## Which value of the biaxial strain in the (110) plane brings ZrO2 (I4_1/amd) to the wanted volume per atom

My goal was a volume per atom of 14.30 Å³ for ZrO2 (I4_1/amd), within 0.02 Å³, by adjusting the biaxial strain in the (110) plane. I did the calculations in UPET 0.3.1 at the PET-MAD-S 1.6+D3(BJ) level. The settings available to me are -3, -2, -1 and 0 %, and nothing in between.

I began with -2 %, which gave 14.09 Å³.

The value so far was too low. Since stretching a crystal usually gives it more volume, I knew which side to go to, and the next run at -1 % gave 14.19 Å³.

The last two runs, joined by a straight line, point to about +0.1 %. I went with 0 %, the closest I could do, which gave 14.29 Å³.

This meets the target of 14.30 Å³ within the tolerance, and I ended the search after three runs.